Calculations with r2SCAN in VASP 6.6.1 were used to determine at which biaxial strain in the (0001) plane the mean nearest-neighbour distance of InCuSi2O6 (R3) came to 1.838 Å, within 0.001 Å. The calculations were restricted to the settings -0.5, 0, +0.5 and +1 %, and no other values were accessible.

The first run, at 0 %, gave 1.829 Å.

At this stage the result was too low. It is known that stretching a crystal usually moves its atoms apart, so the search moved to +0.5 %. There the value was 1.833 Å.

Drawing a straight line through the last two results placed the target near +1.13 %. The closest setting available was +1 %, and it gave 1.838 Å.

Since this fell within the tolerance, the search stopped after three runs.